One at a time, 11 crystals that contain hafnium are calculated with PBEsol in the unnamed code until one shows a maximum zone-centre phonon frequency without LO shift of 269 cm⁻¹, within 20 cm⁻¹. For each candidate, earlier calculations give the mean nearest-neighbour distance shown in the table.

| candidate | mean nearest-neighbour distance (Å) |
|---|---|
| Hf2TiC2N (P3m1) | 2.218 |
| HfTa3C4 (Pmmm) | 2.225 |
| HfVWC2 (R3m) | 2.118 |
| HfTiGe (P4/nmm) | 2.631 |
| Sr2HfSnO6 (Fm-3m) | 2.206 |
| Hf2Ta3C5 (Immm) | 2.232 |
| BaSrHfTiO6 (Pmmm) | 2.153 |
| Hf4C3O (Cmmm) | 2.269 |
| Hf4Si3Ge (P2/m) | 2.703 |
| HfTi2NiSi4 (Pm) | 2.415 |
| HfAlCN (R3m) | 2.170 |

Since earlier results for crystals that contain hafnium show a larger mean nearest-neighbour distance mostly going with a lower maximum zone-centre phonon frequency without LO shift, the candidates are chosen accordingly. First comes Hf2Ta3C5, with a maximum zone-centre phonon frequency without LO shift of 656 cm⁻¹. With the result above the target, HfTiGe is chosen for its larger mean nearest-neighbour distance of 2.631 Å. It gives 264 cm⁻¹. Since this is within the tolerance of the target value, this crystal is the one that was looked for, found after two runs.